The ionisation energy of Ag2SO4 (Fddd) as a function of thickness of a film with (010) faces

Using LDA in SIESTA 5.4.2, we look for the thickness of a film with (010) faces at which Ag2SO4 (Fddd) reaches an ionisation energy of 6.52 eV, allowing a deviation of 0.01 eV. Before these calculations, the structures were relaxed with a different method, r2SCAN. The calculations can only be run at the following settings: 5.7, 8.5, 11.3 and 14.2 Å.

A first calculation at 8.5 Å yields 6.34 eV.

The result is too low, but from one point we cannot yet see the direction. A second run at 14.2 Å gives 6.29 eV.

That step went in the wrong direction. A run on the other side, at 5.7 Å, yields 6.52 eV.

The result therefore meets the target of 6.52 eV within the tolerance, and we end the search.

Each run mentioned above appears in the table that follows, in the sequence in which it was carried out.

```
thickness (Å)  ionisation energy (eV)
8.5                              6.34
14.2                             6.29
5.7                              6.52
```